The search covered 10 crystals of space group P2_1/c, and the aim was a band gap of 2.68 eV, within 0.10 eV. The band gap was obtained for each candidate in turn with PBEsol in GPAW. Values of the mean nearest-neighbour distance, known for each candidate from earlier work, are given in the table below.

```
candidate  mean nearest-neighbour distance (Å)
CoAs2                                    2.314
TiO2                                     1.917
YTaO4                                    2.011
SrGa2As2                                 2.623
NiSeS                                    2.285
AgP2                                     2.285
SrMgO4                                   1.731
WMoC                                     2.089
BiPO4                                    1.694
Cu2BiS3                                  2.263
```

Earlier results for crystals of space group P2_1/c had shown that those with a larger mean nearest-neighbour distance mostly had a smaller band gap, and this guided the choice.

1. Starting with NiSeS, the calculation gave 0.00 eV.
2. The result fell short of the target, and a candidate with a smaller mean nearest-neighbour distance was chosen, SrMgO4 at 1.731 Å. This gave 2.71 eV.

This crystal was therefore the one sought, and the search ended after two runs.